We sought the thickness of a film with (001) faces at which the mean nearest-neighbour distance of BaBr2 (Pnma) reaches 3.179 Å, within 0.001 Å, using PBEsol calculations in GPAW. Runs are available at 4.9, 9.9, 14.8 and 19.7 Å and at no other settings.

We began at 14.8 Å, which yields 3.203 Å. The value is too high. A further run at 4.9 Å was needed to determine the direction of the trend, and gives 3.179 Å. The target of 3.179 Å is met at 4.9 Å, where the value is 3.179 Å. This required two runs in total.